**Search among films with (101) faces for a given work function**

We screen 11 films with (101) faces for a work function of 3.698 eV, within 0.050 eV, calculating one candidate after another with r2SCAN in VASP. From earlier calculations, the candidates have the following mean nearest-neighbour distances.

| candidate | crystal structure | film | mean nearest-neighbour distance (Å) |
|---|---|---|---|
| BaCu2As2(101) | I4/mmm | 11.8 Å | 2.573 |
| Zr2Rh(101) | I4/mcm | 8.4 Å | 2.657 |
| Hf2Ge(101) | I4/mcm | 4.1 Å | 2.769 |
| TiNiSi4(101) | P4/mmm | 9.5 Å | 2.362 |
| TlNi2S2(101) | I4/mmm | 10.7 Å | 2.341 |
| RhPb2(101) | I4/mcm | 11.0 Å | 2.793 |
| YTi2S4I(101) | P4/mmm | 12.4 Å | 2.419 |
| Al2Cu(101) | I4/mcm | 3.8 Å | 2.455 |
| MnPt(101) | P4/mmm | 8.9 Å | 2.657 |
| BaRu2As2(101) | I4/mmm | 7.8 Å | 2.602 |
| BaRh2As2(101) | I4/mmm | 7.7 Å | 2.572 |

The choice is guided by earlier results for films with (101) faces: where the mean nearest-neighbour distance is larger, the work function is mostly smaller.

The first candidate is Al2Cu(101), with a work function of 4.593 eV. The value is above the target. A candidate with a larger mean nearest-neighbour distance, Hf2Ge(101) at 2.769 Å, gives 3.718 eV. This is within tolerance of the target, 3.698 eV, so this crystal is the one sought. The search took two runs.